Task: find the biaxial strain in the (001) plane at which PtIrO4 (Pmmm) has a density of 11.46 g/cm³, give or take 0.01 g/cm³. Each run uses PBE in VASP 6.6.1. Bear in mind that the runs are limited to -1.5, -1, -0.5 and 0 %.

A first calculation at 0 % gives 11.22 g/cm³.

So far the value is too low. Since stretching a crystal usually lowers its density, the search moves to -0.5 %. The result is 11.30 g/cm³.

From the last two runs, a linear estimate gives roughly -1.50 %. The closest setting we can use is -1.5 %. There the value is 11.46 g/cm³.

The target is met, so the search finishes.